### Matching a required band gap within crystals of space group Pmm2

The question is which of 10 crystals of space group Pmm2 has a band gap of 3.308 eV, within 0.100 eV. I calculate the band gap with HSEsol in VASP, one candidate at a time. The crystal structures were relaxed beforehand with PBEsol.

Known values of the mean atomic mass for all candidates:

```
candidate   mean atomic mass (u)
BaSrZr2O6                     50
GaIn3Sb3As                   107
TiSnPb2O6                     68
ZrHfTi2O8                     41
SiSn3O8                       43
ZnHgTeSe                     118
ZnCdTeSe                      96
TiGeSeO2                      46
TiPbSeO2                      73
TiSnSeO2                      56
```

Earlier results for crystals of space group Pmm2 show that those with a higher mean atomic mass mostly have a smaller band gap. This relation guides the choice among the candidates. First run: ZnCdTeSe, giving 1.464 eV. Below the target, so next comes TiSnPb2O6, whose mean atomic mass is lower at 68 u. It gives 3.347 eV. This is the crystal I was looking for, so the search ends here.